At which thickness of a film with (110) faces does the ionisation energy of InAs (zinc blende) reach 4.842 eV, within 0.010 eV? I ran PBE calculations in Quantum ESPRESSO to find out. Calculations were possible at 4.4, 6.6, 8.8 and 10.9 Å, and at no other settings.

At 8.8 Å the result is 4.898 eV. Above target. To see which way to go, the next run is at 10.9 Å, with 4.844 eV. Good enough. The search ends here, after two runs in total.